### Selection of crystals of space group Pm-3m by Debye temperature

The objective is to find, among 15 crystals of space group Pm-3m, a crystal whose Debye temperature is 233.9 K within 20.0 K. Each candidate is calculated separately with PET-OMAD-S in UPET 0.3.1. The table below lists the known mean atomic mass for each candidate.

| candidate | mean atomic mass (u) |
|---|---|
| Ba3PbO | 127.04 |
| Sc4Se3S | 56.10 |
| Sc4S3N | 36.25 |
| Hf3TiN4 | 79.92 |
| RbLi3I4 | 76.74 |
| Y3TiN4 | 46.33 |
| ScAl3N4 | 22.74 |
| ScPb3S4 | 99.35 |
| Li8TeS3 | 23.28 |
| Ti3AlC | 36.52 |
| Sc3SnC | 53.12 |
| Lu3TiN4 | 78.60 |
| Mg4Se3S | 45.77 |
| Sc3GaC | 43.32 |
| GaCd3N | 84.19 |

For crystals of space group Pm-3m, earlier results indicate that the Debye temperature is mostly lower where the mean atomic mass is higher. This trend is used to select the next candidate.

The initial candidate is Lu3TiN4, which gives 555.5 K.

The result lies above the target, so Ba3PbO is taken next because of its higher mean atomic mass of 127.04 u. It gives 198.2 K.

With the result too low, a candidate with a lower mean atomic mass is selected, namely ScPb3S4 at 99.35 u. It yields 221.1 K.

The search is therefore complete, with this crystal as the result after three runs.